Which of 14 crystals that contain silicon has a density of 2.7 g/cm³, within 0.3 g/cm³? I calculate the density with LDA in VASP 6.6.1, one candidate at a time. The following list shows the mean atomic mass of all candidates, which is available before the search begins.

| candidate | mean atomic mass (u) |
|---|---|
| Hf2Si (I4/mcm) | 128.4 |
| MgSi (P4/mmm) | 26.2 |
| Mo3Si (Pm-3n) | 79.0 |
| ZrSiS (P4/nmm) | 50.5 |
| SiGe (wurtzite) | 50.4 |
| SiO2 (Pbcn) | 20.0 |
| SiTe2 (CdI2 type) | 94.4 |
| SiTe (P6/mmm) | 77.8 |
| LuSi2 (P6/mmm) | 77.0 |
| YIr2Si2 (I4/mmm) | 105.9 |
| MgSiSb2 (R3m) | 74.0 |
| SrSi (Cmcm) | 57.9 |
| SiO2 (P6_222) | 20.0 |
| SiC (zinc blende) | 20.0 |

For crystals that contain silicon, earlier results suggest that the density is mostly higher where the mean atomic mass is higher. I let this guide the search.

I begin the search with SiGe and obtain a density of 4.0 g/cm³.

The result lies above the target. Next I take MgSi, with a lower mean atomic mass of 26.2 u, and obtain 2.7 g/cm³.

With this crystal I have found the one with 2.7 g/cm³, after two runs in all.